**Finding the strain along [001] under uniaxial stress that gives TiTa2W2 (Cm) a chosen mean nearest-neighbour distance**

We want the strain along [001] under uniaxial stress that brings the mean nearest-neighbour distance of TiTa2W2 (Cm) to 2.742 Å. A deviation of up to 0.003 Å is accepted. The runs use EAM, in LAMMPS 22 Jul 2025. The available settings are -3.6, -2.4, -1.2 and 0 %. No others can be run.

We start at 0 %. The result is 2.751 Å.

So far the value is too high. Since stretching a crystal usually moves its atoms apart, the search moves to -1.2 %. The result is 2.743 Å. The target is met, so the search finishes.